This section asks which pressure gives AlCu2Au (Heusler) a mean nearest-neighbour distance of 2.603 Å, within 0.002 Å. Each run is a PBEsol calculation in VASP. We can run calculations at 0, 2.5, 5 and 7.5 GPa, and at no other settings.

Our first run is at 5 GPa and gives 2.576 Å. So far the value is too low. Since pressure usually brings the atoms closer together, the next run moves to the side that this points to, with 0 GPa, and gives 2.602 Å. That meets the target: at 0 GPa, the result is 2.602 Å, after two runs in total.